A search among crystals of space group Cmm2 that contain oxygen for a prescribed band gap

For 15 crystals of space group Cmm2 that contain oxygen, the band gap is computed candidate by candidate with r2SCAN in GPAW until one reaches 0.9 eV within 0.1 eV. Prior values of mean atomic mass for every candidate are given in the table below.

<table>
<tr><th>candidate</th><th>mean atomic mass (u)</th></tr>
<tr><td>MgSn2O3</td><td>52</td></tr>
<tr><td>V2MoO8</td><td>30</td></tr>
<tr><td>NbCu3S2O2</td><td>47</td></tr>
<tr><td>Ta2MoO8</td><td>53</td></tr>
<tr><td>CuSn2O3</td><td>58</td></tr>
<tr><td>SiGeSn2O8</td><td>39</td></tr>
<tr><td>Hf2NbIrO8</td><td>64</td></tr>
<tr><td>TaNb2VO8</td><td>45</td></tr>
<tr><td>Nb2MoO8</td><td>37</td></tr>
<tr><td>V2WO8</td><td>38</td></tr>
<tr><td>IrW2MoO8</td><td>65</td></tr>
<tr><td>TaNbW2O8</td><td>64</td></tr>
<tr><td>Hf2TaVO8</td><td>60</td></tr>
<tr><td>IrRuW2O8</td><td>66</td></tr>
<tr><td>Ir2RuWO8</td><td>66</td></tr>
</table>

Previous results for crystals of space group Cmm2 that contain oxygen establish a tendency for the band gap to be smaller where the mean atomic mass is higher. The search makes use of this.

1. The search starts with TaNbW2O8: 0.0 eV.
2. The last value lies below the target. Moving to a lower mean atomic mass, MgSn2O3 (52 u) is calculated, and 1.0 eV is obtained.

The target of 0.9 eV is met by MgSn2O3, with 1.0 eV, after two runs in total.